This search looked among 12 point defects in crystals that contain arsenic for one with a change in volume per atom of −2.11 %, within 0.20 %, calculating one candidate after another with PBEsol in the unnamed code. For each candidate the distance to the site's neighbours was known from earlier calculations, as listed in the following table.

\begin{tabular}{lrrr}
\hline
candidate & crystal structure & defect & mean distance to neighbours (Å) \\
\hline
Ba2ZnAsN & P2\_1/m & In-doped, cell of 40 atoms & 2.09 \\
TaAs & I4\_1md & W-doped, cell of 36 atoms & 2.58 \\
Cd2Si2As3P & C2 & Ag-doped, cell of 32 atoms & 2.53 \\
CuAsS & Pnma & 25\% P & 2.30 \\
AlGa5As3P3 & Cm & Sn-doped, cell of 36 atoms & 2.55 \\
In3As2P & Pmm2 & Se-doped, cell of 24 atoms & 2.74 \\
Ga6Sb5As & Cm & Al-doped, cell of 36 atoms & 2.66 \\
ZnInAsTe & R3m & Bi-doped, cell of 28 atoms & 2.70 \\
InAs & zinc blende & Fe-doped, cell of 32 atoms & 2.38 \\
ScMnAsO & P4/nmm & Hf-doped, cell of 32 atoms & 2.09 \\
Ga5AsP4 & Cm & Sn-doped, cell of 30 atoms & 2.54 \\
Ga5As4P & Imm2 & Ge-doped, cell of 30 atoms & 2.41 \\
\hline
\end{tabular}

The candidates were ordered using earlier results for point defects in crystals that contain arsenic: in those, a larger distance to the site's neighbours mostly meant a larger change in volume per atom. The search began with W-doped TaAs, which gave −0.47 %. This was too high, so a crystal with a smaller distance to the site's neighbours came next: CuAsS with 25% P, whose distance to the site's neighbours was 2.30 Å. It gave −2.45 %. By a straight line through the last two points, the target lay at a distance to the site's neighbours of about 2.35 Å. Among the remaining candidates Fe-doped InAs was nearest (2.38 Å) and gave −2.05 %. The crystal sought had been found, after three runs.